Goal: find the biaxial strain in its plane at which the work function of Nb2CO2 (single layer) is 5.770 eV, give or take 0.010 eV. The calculations are done with PBEsol in GPAW 26.7.0. Only a fixed set of settings is available for runs, namely -2, -1, 0, +1 and +2 %.

We start at 0 % and get 5.714 eV. The value is too low, but one run does not show the direction. We try -1 % next and get 5.765 eV. That meets the target: at -1 % we get 5.765 eV, close enough to 5.770 eV. It took two runs in total.